Target for ReW2MoSe8 (P3m1): volume per atom of 18.07 Å³, tolerance 0.10 Å³. The setting varied is pressure. Calculations use PBE+D3(BJ) in GPAW. Only 0, 2, 4, 6 and 8 GPa are open for calculation.

The starting run, at 2 GPa, yields 18.94 Å³.

Current result: too high. Because pressure lowers the volume per atom, 6 GPa is the setting to try next. The run gives 18.04 Å³.

Close enough to the target of 18.07 Å³. Search finished.

Interpolated setting for exactly 18.07 Å³: about 5.87 GPa.